At what pressure does the volume per atom of Ba2HfO4 (I4/mmm) reach 15.626 Å³, to within 0.060 Å³? Calculations with PBEsol in GPAW 26.7.0 answer the question. The calculations can only be run at a fixed set of settings, however: 0, 4, 8 and 12 GPa.

At 0 GPa, the starting point, the result is 16.565 Å³.

Because pressure lowers the volume per atom, a value that is too high points towards 4 GPa. Running that setting yields 16.065 Å³.

A linear estimate from the last two runs points to roughly 7.5 GPa, so the next run is at 8 GPa, the nearest available, giving 15.642 Å³.

That lies within the tolerance, and no further runs are needed.